The question is at which share of Al replaced by Ga the lattice parameter a of ScAlO3 (R32) reaches 5.1566 Å, within 0.0050 Å. I answered it with calculations using SevenNet-l3i5 in SevenNet. As for the grid, it covers 0, 25, 50, 75 and 100 % and nothing in between, since no other settings could be run.

The first run, at 25 %, gives 5.1335 Å. To see which way to go from a value that is too low, a second run at 0 % is needed. It gives 5.1114 Å.

From a linear estimate through the last two runs, the target should be near 51 %. The closest available setting, 50 %, gives 5.1573 Å. That is within tolerance of the target, so the search stops here.

All runs in one place, in the order they were done:

| share replaced (%) | a (Å) |
|---|---|
| 25 | 5.1335 |
| 0 | 5.1114 |
| 50 | 5.1573 |